## Crystals that contain beryllium: locating a crystal with a chosen band gap

Target: a band gap of 7.62 eV, within 0.30 eV. Candidates: 8 crystals that contain beryllium. Method: PBE in ABINIT 10.8.3, one candidate per run.

The table lists the volume per atom of each candidate, taken from earlier calculations.

| candidate | volume per atom (Å³) |
|---|---|
| BeO (P4_2/mnm) | 7.3 |
| K2Be2SbAs (P-6m2) | 25.7 |
| Be2GaN2Cl (P-6m2) | 10.1 |
| LaBe2N2Cl (P-6m2) | 12.9 |
| ZnBeO2 (I-42d) | 9.2 |
| BeO (wurtzite) | 7.0 |
| ZnBeSe2 (I-42d) | 20.2 |
| YBe2N2Cl (P-6m2) | 11.9 |

This trend holds for crystals that contain beryllium in earlier results: a larger volume per atom mostly means a smaller band gap. It guides the next choice.

A first calculation, for Be2GaN2Cl, gives 0.83 eV.

Below the target, the search moves to a smaller volume per atom and takes BeO (wurtzite) (7.0 Å³). This gives 7.47 eV.

The tolerance is met. The search is complete after two runs.